Question: at what strain along [010] under uniaxial stress is the mean nearest-neighbour distance of TiAl2 (Cmmm) equal to 2.705 Å, within 0.001 Å? Method: LDA calculations with VASP. Only the settings -1, 0, +1 and +2 % are available for runs.

Start with 0 %: the result is 2.688 Å. The value is too low. Since stretching a crystal usually moves its atoms apart, the next setting to try is +1 %, which gives 2.696 Å. A linear estimate from the last two runs points to about +2.1 %, so we run at +2 %, the closest setting, and get 2.704 Å. This meets the target within the tolerance, and the search ends.

Here are all the runs from this text, in the order they were carried out.

| strain (%) | mean nearest-neighbour distance (Å) |
|---|---|
| 0 | 2.688 |
| 1 | 2.696 |
| 2 | 2.704 |